Which share of Al replaced by Ga gives AlCdBiTe (R3m) a band gap of 0.5 eV, within 0.1 eV? Calculations with HISS in the unnamed plane-wave code will tell us. The runs available to us cover 0, 33.3, 66.7 and 100 %, and nothing in between.

First we try 66.7 %, which gives 0.2 eV. Lower than we want. A single run can't show the direction, so we take 33.3 % next and get 0.5 eV. That is within the tolerance, so we stop.